# Finding a chosen formation energy among crystals that contain sulfur

Here the question is which of 12 crystals that contain sulfur gives a formation energy of -0.75 eV/atom. A deviation of 0.04 eV/atom is allowed. The formation energy is calculated candidate by candidate, using PET-MAD-S 1.6 in UPET 0.3.1. The table lists the mean atomic mass of each candidate. These values are already known.

| candidate | structure | mean atomic mass (u) |
|---|---|---|
| Zn5Cd3S8 | P3m1 | 58 |
| AlCuSeS | R3m | 50 |
| HfTiS4 | Cmmm | 59 |
| NbCu3S4 | P-43m | 51 |
| Zn5Te2S3 | R3m | 68 |
| Ca2SnS4 | Ama2 | 47 |
| ZnPbSeS | Pmm2 | 96 |
| BeHgS2 | P3m1 | 68 |
| Mg2Zn3Se2S3 | R3m | 50 |
| Cd5Te2SeS2 | R3m | 96 |
| Mg2Ag2CS | P4mm | 51 |
| MgCd2S3 | Pmn2_1 | 58 |

Earlier results cover crystals that contain sulfur. In them, the formation energy is mostly higher where the mean atomic mass is higher. This helps decide which candidate to try. The search begins with Ca2SnS4. The formation energy is -1.57 eV/atom. That is too low. So the next crystal should have a higher mean atomic mass. The choice is Zn5Te2S3, with a mean atomic mass of 68 u. It gives -0.78 eV/atom. That is close enough to -0.75 eV/atom. So this crystal is the answer. It took two runs.